**Finding a wanted effective electron mass among crystals that contain gallium**

In this section I look among 14 crystals that contain gallium for one whose effective electron mass is 0.54 mₑ, to within 0.02 mₑ. Each candidate was calculated in turn with mBJ, using VASP. The crystal structures used here had previously been relaxed with PBE. The following table summarises the band gap of each candidate, taken from calculations carried out earlier.

| candidate | structure | band gap (eV) |
|---|---|---|
| Al4GaIn3As2P6 | Cm | 1.837 |
| Al5GaN6 | P31m | 4.769 |
| Al4GaInN6 | Pm | 2.947 |
| Ga3InO6 | R3 | 3.871 |
| Al2GaIn2Sb5 | Cm | 0.775 |
| Li4AlGa2InO8 | C2 | 4.823 |
| Li2GaInO4 | C222_1 | 4.278 |
| Cs2GaBSe6 | P2_1 | 2.482 |
| AlGa4InN6 | P3m1 | 1.954 |
| ScGa2InO6 | R3 | 4.476 |
| LiMg6GaO8 | P4/mmm | 4.205 |
| YGaInN3 | I4mm | 1.036 |
| AlGa2BAs4 | Pm | 1.096 |
| Ga5Sb2As2P | Cm | 0.780 |

My choice is guided by earlier results for crystals that contain gallium, in which those with a larger band gap mostly also show a larger effective electron mass.

1. A first calculation, for Al4GaInN6, gives 0.29 mₑ.
2. The result is below the target. Moving to a larger band gap, I took Ga3InO6, at 3.871 eV, which gives 0.29 mₑ.
3. Since the value falls short of the target, the next candidate should have a larger band gap. I chose Al5GaN6 (4.769 eV) and obtained 0.32 mₑ.
4. This is too low, so I turned to a crystal with a larger band gap: Li4AlGa2InO8, whose band gap is 4.823 eV. It gives 0.55 mₑ.

With this, I have found the crystal sought. The search took four runs.